At which share of Te replaced by Se does the mean nearest-neighbour distance of ZnTe (zinc blende) reach 2.5202 Å, within 0.0090 Å? This is answered here by calculations with Stillinger-Weber in LAMMPS. Keep in mind that runs exist only for 0, 25, 50, 75 and 100 %, so the answer must be one of these settings.

Run one is made at 100 %. It gives 2.4548 Å. Run one used an extreme setting and fell short of the target. With only one direction left to try, 75 % came next and gave 2.4941 Å. From the last two runs, a linear estimate places the target at roughly 58 %. The next run is at 50 %, the closest available setting, and yields 2.5211 Å. The value is within the tolerance, which completes the search after three runs.